Selection of crystals of space group Pm by minimum direct gap

For 14 crystals of space group Pm, the minimum direct gap is calculated successively with r2SCAN in VASP until one is found with a value of 1.91 eV, within 0.06 eV. Prior to these calculations, the structures were relaxed with rev-vdW-DF2. The following table lists the candidates together with their mean atomic mass, which is already known.

```
candidate	mean atomic mass (u)
Ge3SnO4	50.1
CdSnO2	65.8
WMoO6	47.0
Sn4TeSeS2	93.2
Ge3SnS4	58.1
WTeS	114.5
Mo4Te6SeS	105.0
W2Mo2Te7S	123.7
HfPtSe2S2	99.3
W2Mo2Te7Se	127.6
Pb4TeSe2S	143.3
GeBiSbTe4	130.5
SnPbI2Br2	123.3
Ge3SnTe4	105.9
```

Among crystals of space group Pm, previous calculations indicate that a higher mean atomic mass generally accompanies a smaller minimum direct gap. The search is directed accordingly.

For GeBiSbTe4, the first candidate, the minimum direct gap is found to be 0.29 eV. As the result is too low, Ge3SnS4 is chosen next, its mean atomic mass of 58.1 u being lower. It produces 1.39 eV. Since the value falls short of the target, the search turns to a crystal with a lower mean atomic mass, namely WMoO6 (47.0 u). The result is 2.62 eV. The last two results, taken along a straight line, suggest a mean atomic mass near 53.4 u. Among those not yet calculated, Ge3SnO4 comes closest at 50.1 u. Its result is 1.91 eV. The result matches the target of 1.91 eV, so this crystal is the one sought, found after four runs.